Among 8 crystals of space group P4/mmm, which one has an effective electron mass of 0.633 mₑ (within 0.010 mₑ)? We compute candidates singly with MS2 in VASP. A relaxation with PBEsol provides the crystal structures used here. We start from the minimum direct gap of the candidates, which earlier calculations provide and the following table shows.

| candidate | minimum direct gap (eV) |
|---|---|
| Sr2HfTiO6 | 2.911 |
| BaCaHf2O6 | 4.206 |
| Ba2HfTiO6 | 2.773 |
| HfTiPb2O6 | 2.344 |
| Sr2TiPbO6 | 2.005 |
| Mg2HfTiO6 | 1.363 |
| BaHf2PbO6 | 3.752 |
| BaSrZr2O6 | 3.888 |

Earlier results for crystals of space group P4/mmm show that those with a larger minimum direct gap mostly have a larger effective electron mass. We use this to guide the choice.

Mg2HfTiO6 comes first. Its effective electron mass is 0.282 mₑ. The result falls short of the target. Next comes Sr2HfTiO6, whose minimum direct gap is larger at 2.911 eV, and it yields 0.632 mₑ. This meets the target 0.633 mₑ, so this crystal is the one we look for. The search ends after two runs.